### A target electron affinity among sheets that contain oxygen

Among 9 sheets that contain oxygen, a crystal with an electron affinity of 1.25 eV within 0.20 eV is sought. The electron affinity is calculated for one candidate at a time, with PBE+D3(BJ) in the unnamed plane-wave code. The table below lists the band gap of each candidate, taken from earlier calculations.

| candidate | form | band gap (eV) |
|---|---|---|
| As2O3 | 2 layers | 4.0 |
| CdMoTeO6 | 2 layers | 3.1 |
| Au2SO4 | 2 layers | 1.4 |
| LiHO | 5 layers | 3.9 |
| HgSO4 | single layer | 2.3 |
| NiO2 | single layer | 1.3 |
| AlHO2 | 2 layers | 4.5 |
| Nb2O5 | single layer | 2.9 |
| MgSn2O3 | 2 layers | 0.5 |

Earlier results for sheets that contain oxygen show that those with a larger band gap mostly have a smaller electron affinity. For sheets that contain oxygen, this is used to guide the choice.

For Nb2O5, the first candidate, an electron affinity of 6.40 eV is obtained. As the last value lies above the target, As2O3, with a larger band gap of 4.0 eV, follows. It yields 2.03 eV. A linear estimate from the last two results places the target at a band gap near 4.2 eV. The closest remaining candidate is AlHO2, at 4.5 eV, which yields 1.29 eV. The crystal sought is thereby found, and no further candidates are examined.